Tuning the pressure to reach a chosen lattice parameter c for Sr2HfTiO6 (P4/mmm)

Using PET-MAD-S 1.6 in UPET, we searched for the pressure at which the lattice parameter c of Sr2HfTiO6 (P4/mmm) equalled 4.0316 Å within 0.0040 Å. Only 0, 4, 8 and 12 GPa were open to calculation, so the answer had to be chosen from among these values.

We began at 8 GPa and obtained 3.9766 Å. The result so far was too low. Since pressure usually shortens the lattice parameters, the next run used 4 GPa, which gave 4.0041 Å. Treating the last two results as lying on a straight line gave an estimate of about 0.0 GPa, so the next run was made at 0 GPa, yielding 4.0343 Å. This was within the tolerance of the target, and the search ended after three runs.

For reference, the runs were tabulated as follows, in the sequence in which they were performed.

| pressure (GPa) | c (Å) |
|---|---|
| 8 | 3.9766 |
| 4 | 4.0041 |
| 0 | 4.0343 |